Finding the pressure that gives CsLuTi2O6 (Amm2) a chosen lattice parameter c

This section searches for the pressure that brings the lattice parameter c of CsLuTi2O6 (Amm2) to 5.778 Å, to within 0.009 Å, using r2SCAN calculations in VASP. Runs are possible at 0, 1.5, 3, 4.5 and 6 GPa, and not at any setting in between.

The first run, at 0 GPa, gives 5.842 Å. It is known that pressure usually shortens the lattice parameters. As the value obtained so far is too high, the search moves to 3 GPa, and the result there is 5.735 Å. A straight line through the last two runs reaches the target at about 1.8 GPa. The nearest available setting is 1.5 GPa, which gives 5.781 Å. Since this falls within the tolerance, the search is complete after three runs.